**Data for silver-doped crystals: locating a given gap between filled and empty levels**

Which of 11 silver-doped crystals has a gap between filled and empty levels of 1.488 eV, within 0.030 eV? To answer this, the gap between filled and empty levels is calculated for one candidate at a time with r2SCAN+rVV10 in the unnamed code.

The following table lists the distance to the site's neighbours of the candidates, drawn from calculations carried out earlier.

```
candidate	crystal structure	defect	mean distance to neighbours (Å)
CrF2	P2_1/c	Ag-doped, −1.2% biaxial strain in the (100) plane, cell of 36 atoms	2.35
SiO2	Ibam	Ag-doped, cell of 54 atoms	1.97
Cu2ZnSnSe4	I-4	Ag-doped, cell of 32 atoms	2.55
SnSe2	CdI2 type	Ag-doped, cell of 27 atoms	2.80
Mg2GeO4	spinel	Ag-doped, cell of 56 atoms	2.22
MnNiHO3	Cmc2_1	Ag-doped, cell of 24 atoms	2.12
FeCu2SnS4	Fmm2	Ag-doped, cell of 32 atoms	2.48
GaSb	zinc blende	Ag-doped, cell of 32 atoms	2.65
In2Si2O7	C2/m	Ag-doped, cell of 33 atoms	2.19
ZnSnAs2	I-42d	Ag-doped, cell of 32 atoms	2.53
LiAuF6	R-3	Ag-doped, cell of 32 atoms	1.89
```

In earlier results for silver-doped crystals, a smaller gap between filled and empty levels was mostly found where the distance to the site's neighbours was larger. This relation, limited to silver-doped crystals, is used to select candidates.

The search starts with Ag-doped SiO2, which gives 0.441 eV.

Too low, so the search moves to a smaller distance to the site's neighbours. Ag-doped LiAuF6, at 1.89 Å, yields 1.491 eV.

This is the crystal sought, as its value is close enough to 1.488 eV.